Tuning the maximum zone-centre phonon frequency without LO shift of ZrHfO4 (P-4m2) through the pressure

For ZrHfO4 (P-4m2), the pressure is varied until the maximum zone-centre phonon frequency without LO shift reaches 670 cm⁻¹ within 6 cm⁻¹. Each run is a CHGNet 0.3.0 calculation in the chgnet package. At present, the runs are limited to 0, 4, 8, 12 and 16 GPa.

At 0 GPa, the starting run gives 588 cm⁻¹.

A first run at the edge of the range gave a value that was too low. Because settings remain on one side only, 8 GPa is tried next. It gives 668 cm⁻¹. Since this lies within the tolerance of the target, no further runs are needed.